We search for the biaxial strain in the (001) plane at which the mean nearest-neighbour distance of SiGeSn2 (P-4m2) reaches 2.630 Å within 0.001 Å, computing each run with PBE+D3 in CP2K 2026.2. Runs are possible only at -1.5, -1, -0.5 and 0 %, and the search therefore stays within this set.

We begin with a run at 0 %. It gives 2.645 Å.

The current value is too high. Since stretching a crystal usually moves its atoms apart, the search moves to -1 %, which gives 2.635 Å.

From a linear estimate through the last two points, the target lies at about -1.50 %. At the nearest setting, -1.5 %, we find 2.630 Å.

This is close enough to the target of 2.630 Å, and the protocol ends after three runs.